The strain along [0001] under uniaxial stress at which the mean nearest-neighbour distance of InN (wurtzite) reaches 2.1878 Å within 0.0005 Å is sought. It is determined by PBE calculations with VASP. Calculations can be carried out only at -1.5, 0, +1.5 and +3 %.

Starting at 0 %, the result is 2.1843 Å.

It is known that stretching a crystal usually moves its atoms apart. With the current value too low, +1.5 % was therefore chosen next, and 2.1875 Å was obtained. This result lies within the tolerance of the target value, so no further runs were made.